# A search among crystals with the cubic perovskite structure that contain oxygen for a chosen Young's modulus

Calculations with PBE in the unnamed plane-wave code were made one candidate at a time to find which of 12 crystals with the cubic perovskite structure that contain oxygen had a Young's modulus of 318 GPa, with a tolerance of 6 GPa. For each candidate, the formation energy was available from previous calculations, as the table shows.

| candidate | formation energy (eV/atom) |
|---|---|
| CaTiO3 | -3.079 |
| YAlO3 | -3.167 |
| LaAlO3 | -3.267 |
| SrNbO3 | -2.824 |
| TiInO3 | -2.047 |
| YFeO3 | -2.177 |
| BaNbO3 | -2.842 |
| BaPbO3 | -1.648 |
| SnPbO3 | -1.318 |
| ScAlO3 | -2.823 |
| AlRuO3 | -1.045 |
| RuPbO3 | -0.897 |

Earlier results for crystals with the cubic perovskite structure that contain oxygen had shown that those with a higher formation energy mostly had a lower Young's modulus, and this guided the choice. A first calculation, for SrNbO3, gave a Young's modulus of 210 GPa. The result fell short of the target, and a candidate with a lower formation energy was chosen, LaAlO3 at -3.267 eV/atom. This gave 315 GPa. The crystal examined last was accordingly the one being looked for.